This entry determines, by calculations with SevenNet-l3i5 in SevenNet, the pressure that brings the mean nearest-neighbour distance of Si11Ge3 (Imm2) to 2.359 Å within 0.002 Å. Calculations are available at the following settings only: 0, 1.5, 3 and 6 GPa.

At 0 GPa, the starting point, the result is 2.385 Å. Given that pressure usually brings the atoms closer together, a value that is too high points towards 3 GPa. The run at that setting gives 2.360 Å. This falls within the tolerance of the target, so the search ends.